Using Quantum ESPRESSO and PBEsol, we search for the strain along [0001] under uniaxial stress at which ScAl2InN4 (P3m1) reaches a band gap of 1.84 eV within 0.01 eV. Calculations are available only at the following settings: -3, -2, -1 and 0 %.

The first run, at 0 %, gives 1.67 eV. Our first choice was an extreme setting, and it produced a value that is too low. Only one side of the range is left to search. Running −2 % gives 1.79 eV.

From a linear estimate based on the last two results, the target lies near −2.8 %. At −3 %, the closest setting, the result is 1.84 eV. Since this result is within the tolerance of the target, no further run is needed.